Screening films with (001) faces by ionisation energy

We search 11 films with (001) faces for one with an ionisation energy of 6.600 eV within 0.050 eV, calculating the ionisation energy with PBEsol in GPAW 26.7.0 for one candidate at a time.

The table below lists the band gap of each candidate from earlier calculations.

\begin{tabular}{lrrr}
\hline
candidate & crystal structure & film & band gap (eV) \\
\hline
KBrO4(001) & I4\_1/a & 9.8 Å & 3.180 \\
MgHfTiO5(001) & C2/m & 10.1 Å & 1.863 \\
BaI2(001) & Pnma & 21.1 Å & 3.212 \\
TaInO4(001) & – & 8 Å, O at the surface & 2.601 \\
PtSnS(001) & P2\_13 & 6.1 Å & 0.824 \\
SnF2(001) & P2\_12\_12\_1 & 12.3 Å & 3.442 \\
AgAsO2(001) & C2 & 6.3 Å & 2.215 \\
CsSrBr3(001) & Pnma & 16.2 Å & 4.175 \\
In3Au2I5(001) & – & 12 Å, Au at the surface & 1.070 \\
Te11Se(001) & C2 & 5.9 Å & 0.414 \\
MgSiO3(001) & C2/c & 7.4 Å & 3.110 \\
\hline
\end{tabular}

Earlier results for films with (001) faces show that those with a larger band gap mostly have a higher ionisation energy, and this trend guides the choice among the candidates.

A first calculation for PtSnS(001) gives 5.457 eV. Being below the target, this points to a crystal with a larger band gap, and TaInO4(001), at 2.601 eV, yields 6.625 eV. The result identifies this crystal as the one sought.